Target: a density of 4.07 g/cm³ for Al4SbAs3 (R3m), within 0.02 g/cm³, to be reached by adjusting the pressure. Runs use r2SCAN in VASP. Calculations are available at 0, 2, 4 and 8 GPa and at no other settings.

At 0 GPa the result is 3.86 g/cm³. Next run: 4 GPa, chosen because the value is too low and pressure raises the density. It gives 4.06 g/cm³. The search ends with this run, as the result lies within the tolerance.